**Worked example: searching crystals that contain indium for a target estimated Vickers hardness**

Here is a search problem. Which of these 11 crystals that contain indium has an estimated Vickers hardness of 5.8 GPa to within 0.2 GPa? We answer it with UPET at the PET-OMat-S level, one candidate after another. Earlier calculations give the formation energy for each candidate, as listed here.

| candidate | formation energy (eV/atom) |
|---|---|
| Al5Ga2InAs2N6 (Imm2) | -0.60 |
| Al2In3SbAs4 (Cm) | -0.27 |
| GaIn2N3 (P3m1) | -0.08 |
| AlGa2In2As5 (Cm) | -0.31 |
| AlIn5Sb3As3 (P3m1) | -0.16 |
| AlGa2In2P5 (Imm2) | -0.37 |
| In3B2As5 (R3m) | 0.19 |
| AlGaInAs3 (Cc) | -0.34 |
| In8As5P3 (Amm2) | -0.23 |
| In4Sb2PN (Pmm2) | 0.08 |
| Ga4In2As3P3 (P3m1) | -0.28 |

For crystals that contain indium, earlier results show the formation energy and the estimated Vickers hardness mostly moving in opposite directions, so a higher formation energy suggests a lower estimated Vickers hardness. That guides our choice.

1. As a first try we take AlIn5Sb3As3. The calculated estimated Vickers hardness is 3.1 GPa.
2. This is too low, so a crystal with a lower formation energy is chosen next: AlGa2In2P5, with a formation energy of -0.37 eV/atom. It gives 5.9 GPa.

The result is close enough, so the search can stop here with this crystal.